### Target shear modulus among crystals of space group R3

It is to be determined which of 13 crystals of space group R3 reaches a shear modulus of 21.3 GPa, with a tolerance of 4.0 GPa. The calculations are run one candidate at a time in UPET, with PET-OMAD-S.

The mean nearest-neighbour distance of each candidate, known from earlier calculations, is listed in the table below.

```
candidate,mean nearest-neighbour distance (Å)
Si13Sn,2.3628
AlGa2InS6,2.3957
Ga7Sb3P4,2.4175
Zn2Ge2N3Cl3,2.0643
ZrSi5C6,1.9047
MgZnSn2O6,2.0361
Sn3TeSe3S2,2.6612
Sc2AlGaSe6,2.5756
Li2TiMoO6,1.8571
Si3Ge3N8,1.7662
Zn2GePbO6,1.9580
Ba2SrAl3Si3H3,2.1319
InAgAu4,2.8861
```

Earlier results for crystals of space group R3 show that those with a larger mean nearest-neighbour distance mostly have a lower shear modulus. This was used to guide the choice of candidates.

1. AlGa2InS6 is calculated first, and its shear modulus comes out as 32.0 GPa.
2. Since the value is too high, a larger mean nearest-neighbour distance is looked for. Sc2AlGaSe6 (2.5756 Å) is chosen and gives 27.2 GPa.
3. The linear estimate from the last two results is a mean nearest-neighbour distance of about 2.7967 Å. The remaining candidate nearest to that is InAgAu4, at 2.8861 Å, and it gave 22.0 GPa.

The search is complete at this point. The crystal sought is this one, found after three runs.